Calculations with WC in SIESTA are used to determine the biaxial strain in the (001) plane at which the density of Sc3InN4 (Pm-3m) equals 5.498 g/cm³, within 0.009 g/cm³. Runs can be performed at -2.4, -1.6, -0.8 and 0 %, and at no other setting.

A first calculation at −2.4 % gives 5.620 g/cm³. It is known that stretching a crystal usually lowers its density. As the value was too high, the search moved to −1.6 %, and the result was 5.559 g/cm³.

From a straight line through the two latest runs, the target lies at about −0.80 %. The nearest setting available is −0.8 %. It gives 5.499 g/cm³. This is within the tolerance, and the search was stopped after three runs.